This section searches 9 crystals of space group P4/mmm for one whose volume per atom is 12.95 Å³, within 0.10 Å³. Each candidate is calculated in turn with LDA in CP2K. The following table lists the candidates and their mean atomic masses, which are already known.

```
candidate  mean atomic mass (u)
TiRh                         75
C                            12
TiPd                         77
TaRu                        141
MnAu                        126
CuCl2                        45
AgAu                        152
TiO                          32
CaF2                         26
```

Since earlier results for crystals of space group P4/mmm show a higher mean atomic mass mostly going with a larger volume per atom, the mean atomic mass is used to guide the choice. The first result is that of MnAu: 15.29 Å³. The result lies above the target. The next candidate therefore has a lower mean atomic mass: TiPd, at 77 u, which gives 14.38 Å³. With the value too high, a candidate with a lower mean atomic mass follows. CuCl2, whose mean atomic mass is 45 u, gives 23.41 Å³. For CuCl2, the value moved away from the target. The mean atomic mass is evidently not the only factor, and the search continues. With the value too high, a candidate with a lower mean atomic mass follows. CaF2, whose mean atomic mass is 26 u, gives 12.91 Å³. This is the crystal sought, since its result meets the target of 12.95 Å³.